Which of 10 elemental crystals comes to an estimated Vickers hardness of 83.2 GPa, within 0.2 GPa, is found by calculating the candidates one after another with LDA in CP2K.

Previous calculations have established the bulk modulus of every candidate. These values are collected in the following table.

| candidate | bulk modulus (GPa) |
|---|---|
| Si (C2/m) | 88 |
| Si (P6_3/mmc) | 97 |
| Ge (diamond) | 73 |
| C (diamond) | 463 |
| Ge (P6_3/mmc) | 73 |
| Si (R-3) | 90 |
| Sn (P6_3/mmc) | 46 |
| Sn (diamond) | 46 |
| Si (Cmcm) | 84 |
| Si (diamond) | 97 |

The choice of candidates is guided by what earlier results show for elemental crystals: a higher bulk modulus usually comes with a higher estimated Vickers hardness.

The calculation for Ge (P6_3/mmc), the first candidate, gives 8.1 GPa.

The result is below the target. Turning to a crystal with a higher bulk modulus, we pick C (463 GPa) and get 83.1 GPa.

The value now falls within the accepted range around the target, so this is the crystal the search was after.